Identifying a crystal with a target electron affinity among single layers

The task was to identify which of 13 single layers has an electron affinity of 4.723 eV within 0.080 eV. The electron affinity was computed successively for individual candidates with r2SCAN in GPAW 26.7.0. Prior to these calculations, the geometries were relaxed with PBE.

The following table gives the band gap of the candidates, taken from earlier calculations.

| candidate | band gap (eV) |
|---|---|
| CuAuBr2O4 | 0.9 |
| PtSnS4 | 1.5 |
| Zr2Se3S | 0.9 |
| MnBi2S4 | 1.2 |
| CuAuCl2O4 | 1.0 |
| VRhSn2Te6 | 0.2 |
| ScCl3 | 4.4 |
| CrI3 | 1.5 |
| MnPtSe4 | 0.5 |
| ZrSnS4 | 0.6 |
| Bi2Se3 | 1.2 |
| TaNbSe2O2 | 0.2 |
| MoSe2 | 1.5 |

For single layers, earlier results indicate that the electron affinity is mostly smaller where the band gap is larger. The search made use of this relation.

The search started with MnPtSe4, whose electron affinity comes out as 5.132 eV. Since the result is too high, CuAuCl2O4, whose band gap is larger at 1.0 eV, was calculated next, giving 6.122 eV. The result for CuAuCl2O4 runs counter to the rule of thumb, and the band gap therefore cannot be the only consideration. To lower the result, we selected a crystal with a larger band gap: ScCl3, at 4.4 eV. Its calculation yields 4.234 eV. As the result falls short of the target, we turned to a crystal with a smaller band gap, namely CrI3 (1.5 eV), which yields 4.638 eV. To raise the result, we selected a crystal with a smaller band gap: MnBi2S4, at 1.2 eV. Its calculation yields 4.677 eV. The result lies within the tolerance, and this crystal is therefore the one sought.